The task is to find the pressure at which the volume per atom of Co2NiIr (P4/mmm) reaches 11.76 Å³, within 0.04 Å³. PBE calculations in VASP provide the answer. The setup permits calculations at 0, 4, 8, 12 and 16 GPa and at no other settings.

Starting at 0 GPa, the result is 11.95 Å³. The current result is too high, and pressure lowers the volume per atom. The search therefore tries 8 GPa next and obtains 11.55 Å³. The straight line through the two latest runs hits the target at about 3.8 GPa. We take 4 GPa, the nearest setting, and obtain 11.74 Å³. This meets the target: 4 GPa gives 11.74 Å³, after three runs.